## Setting the Fermi velocity of TiTaC2 (P4/mmm) by varying the pressure

Calculations with PBEsol in GPAW are used to find the pressure at which the Fermi velocity of TiTaC2 (P4/mmm) equals 7.140 ×10⁵ m/s within 0.010 ×10⁵ m/s. The choice is limited to 0, 5, 10 and 15 GPa, since calculations are possible at these settings and at no others.

At 0 GPa, the first calculation gives 7.005 ×10⁵ m/s.

The first run used the setting at one end of the range, and its result was too low. Only settings on one side remain, so the next run used 10 GPa, which gave 7.142 ×10⁵ m/s.

That result is within the tolerance, and the search stops after two runs.

An exact 7.140 ×10⁵ m/s would lie at roughly 9.85 GPa, interpolating between the runs.